Calculations with the unnamed code at the PBEsol level were carried out candidate by candidate to find which of 8 crystals of space group I-4m2 that contain antimony has an elastic constant C11 of 84.20 GPa within 0.40 GPa. For each candidate, the table below gives the formation energy obtained in earlier calculations.

```json
[
  {"candidate": "In2CuSbSe2", "formation energy (eV/atom)": -0.2417},
  {"candidate": "GaIn2Sb3", "formation energy (eV/atom)": -0.0774},
  {"candidate": "GaIn2SbAs2", "formation energy (eV/atom)": -0.1417},
  {"candidate": "GaIn2Sb2P", "formation energy (eV/atom)": -0.0993},
  {"candidate": "AlGa2In2Sb5", "formation energy (eV/atom)": -0.0880},
  {"candidate": "AlGa4Sb5", "formation energy (eV/atom)": -0.1170},
  {"candidate": "Ga2InSb3", "formation energy (eV/atom)": -0.0895},
  {"candidate": "In5Sb2P3", "formation energy (eV/atom)": -0.1085}
]
```

Earlier results for crystals of space group I-4m2 that contain antimony show that those with a higher formation energy mostly have a lower elastic constant C11. This guides the choice among the candidates.

We began with GaIn2Sb2P, whose elastic constant C11 comes out as 92.17 GPa. As the result is too high, GaIn2Sb3 was taken next because of its higher formation energy, -0.0774 eV/atom, and it gives 79.04 GPa. On a linear estimate from the two most recent results, the target corresponds to a formation energy near -0.0860 eV/atom. The closest remaining candidate is AlGa2In2Sb5, at -0.0880 eV/atom. Its result is 86.02 GPa. The search therefore concludes without finding a suitable crystal. According to the guiding rule and the values obtained so far, the formation energy of the wanted crystal should lie between -0.0880 eV/atom and -0.0774 eV/atom, but every untried candidate lies outside this window. The nearest value, 86.02 GPa, was found for AlGa2In2Sb5.